# Which of the crystals of the CsCl type has the required elastic constant C12?

Among 10 crystals of the CsCl type, which one has an elastic constant C12 equal to 61.2 GPa, to within 5.0 GPa? We answer this by calculating the elastic constant C12 of candidates in turn, using SevenNet-0 in SevenNet.

We begin with the mean nearest-neighbour distance of each candidate, known from previous calculations and set out below.

```json
[
  {"candidate": "LiGd", "mean nearest-neighbour distance (Å)": 3.250},
  {"candidate": "YZn", "mean nearest-neighbour distance (Å)": 3.102},
  {"candidate": "MgAu", "mean nearest-neighbour distance (Å)": 2.864},
  {"candidate": "MgAg", "mean nearest-neighbour distance (Å)": 2.892},
  {"candidate": "FePd", "mean nearest-neighbour distance (Å)": 2.645},
  {"candidate": "YIr", "mean nearest-neighbour distance (Å)": 2.977},
  {"candidate": "AlRu", "mean nearest-neighbour distance (Å)": 2.604},
  {"candidate": "TaMo", "mean nearest-neighbour distance (Å)": 2.802},
  {"candidate": "ScCd", "mean nearest-neighbour distance (Å)": 3.071},
  {"candidate": "ZnCu", "mean nearest-neighbour distance (Å)": 2.564}
]
```

For crystals of the CsCl type, earlier results indicate that the elastic constant C12 is mostly lower where the mean nearest-neighbour distance is larger. We let this steer the search.

The first candidate is TaMo, whose elastic constant C12 comes out at 203.8 GPa. To bring the value down, we move to LiGd, whose mean nearest-neighbour distance of 3.250 Å is larger. Its result is 24.9 GPa. The straight line through the last pair of results reaches the target at a mean nearest-neighbour distance of about 3.159 Å. We therefore take YZn, whose mean nearest-neighbour distance is 3.102 Å, and find 46.9 GPa. From a linear estimate, a mean nearest-neighbour distance of about 3.006 Å should hit the target. Of the remaining crystals, YIr is closest at 2.977 Å, and its result is 110.0 GPa. A linear estimate from the last two results points to a mean nearest-neighbour distance of roughly 3.074 Å. Among those not yet tried, ScCd lies nearest with 3.071 Å, and we obtain 60.0 GPa. That matches the target of 61.2 GPa, so this crystal is the one sought.